**How to pick, from crystals that contain barium, a crystal with a given mean nearest-neighbour distance**

The task is to pick out, from 14 crystals that contain barium, one that has a mean nearest-neighbour distance of 1.8040 Å within 0.0400 Å. We calculate the mean nearest-neighbour distance for a single candidate at a time with SevenNet-l3i5, run in SevenNet.

The following table lists the candidates together with their mean atomic mass, which is already known.

```
candidate	structure	mean atomic mass (u)
BaRu2PbO6	P4/nbm	64.27
Ba2AsPBr2	P1	90.06
BaMgBO3F	P-6	34.21
Ba2TaBiO6	C2/m	76.06
BaHfO2F2	R3m	64.30
Ba2Sr2P2O	I4/mmm	75.41
BaAu5	P6/mmm	187.03
BaCaTi2O6	Amm2	36.91
BaTiSe3	Amm2	84.42
BaLaAgTeO6	F-43m	60.77
BaAl2Ga2	C2/m	66.15
BaSrZr2O6	P4/mmm	50.34
BaZrAl2O6	R32	37.85
Ba2SO5	C2/m	48.34
```

For crystals that contain barium, earlier results suggest that a higher mean atomic mass usually goes together with a larger mean nearest-neighbour distance. This gives us a useful hint about which candidate to try next.

The first candidate is Ba2AsPBr2, and the calculation gives a mean nearest-neighbour distance of 2.8301 Å. This is too high, so we next try a crystal with a lower mean atomic mass: BaMgBO3F, whose mean atomic mass is 34.21 u. It gives 1.7778 Å. So this is the crystal we were looking for, with a result close enough to 1.8040 Å. The search took two runs.